Finding the biaxial strain in the (0001) plane at which the density of HfAsI (P3m1) is 7.441 g/cm³, within 0.020 g/cm³, took several PBE+D3(BJ) calculations in GPAW, which I describe below. Runs are possible only at -2, -1, 0, +1 and +2 %, so that is the set of settings to choose from.

At 0 %, the first calculation came out at 7.689 g/cm³.

Since the value was too high and stretching a crystal usually lowers its density, the sensible next step was +2 %. It gave 7.449 g/cm³.

Since this lies within the tolerance, the search was complete after two runs.